At which biaxial strain in the (001) plane does the in-plane stress of Ni3Cu3Sn2 (Pmm2) reach 1.69 GPa, within 0.20 GPa? We answer this with MACE-MPA-0 calculations in MACE. The search is limited to the settings -1, -0.5, +0.5 and +1 %.

At +0.5 %, the first calculation yields 0.93 GPa. The current result is too low, and more stretching needs more tensile stress. The next run therefore uses +1 % and yields 1.82 GPa.

With the result inside the tolerance around the target of 1.69 GPa, the search finishes after two runs. Interpolated between the runs, exactly 1.69 GPa lies at roughly +0.927 %.